# The pressure that gives NiPtSi (P6_3/mmc) a chosen lattice parameter a

The target is a lattice parameter a of 3.9349 Å for NiPtSi (P6_3/mmc), within 0.0020 Å. The setting to vary is pressure. Each run uses PET-OMAD-S in UPET. The settings at which a calculation may be performed are restricted to 0, 2.5, 5, 7.5 and 10 GPa.

The first result is 3.9090 Å. It comes from the run at 7.5 GPa. So far the result was too low. It is known that pressure usually shortens the lattice parameters. That pointed to 5 GPa as the next setting. The run gave 3.9171 Å.

A linear estimate from the last two runs points to about -0.5 GPa. The run at 0 GPa is the nearest possible. Its value is 3.9351 Å. The value is close enough to the target. No further runs are needed.